The question is which of 12 crystals of space group F222 has a density of 6.90 g/cm³, within 0.10 g/cm³. The density is calculated for one candidate at a time with SevenNet-0 in SevenNet. The candidates are listed with their known mean atomic mass.

<table>
<tr><th>candidate</th><th>mean atomic mass (u)</th></tr>
<tr><td>ScVGe4</td><td>64.40</td></tr>
<tr><td>VNiSi2Ge2</td><td>51.84</td></tr>
<tr><td>VSiGe</td><td>50.55</td></tr>
<tr><td>HfVSi2Ge2</td><td>71.81</td></tr>
<tr><td>ZrVGe4</td><td>72.11</td></tr>
<tr><td>TiSiGe</td><td>49.53</td></tr>
<tr><td>Hf3Co4Ni2Si6</td><td>70.47</td></tr>
<tr><td>ScTaGa2As2</td><td>85.87</td></tr>
<tr><td>ZrTiSi4</td><td>41.91</td></tr>
<tr><td>HfCoNiSi2</td><td>70.46</td></tr>
<tr><td>TiVGe4</td><td>64.89</td></tr>
<tr><td>HfNiSi2Ge2</td><td>73.10</td></tr>
</table>

Previous calculations on crystals of space group F222 mostly show a higher density for those with a higher mean atomic mass. The search was guided accordingly.

The search is started with ZrTiSi4. Its density is found to be 4.51 g/cm³. With the result below the target, TiVGe4 is calculated next, as its mean atomic mass of 64.89 u is higher. This yields 6.97 g/cm³. The target of 6.90 g/cm³ is met within the tolerance, so this crystal is the one that was looked for.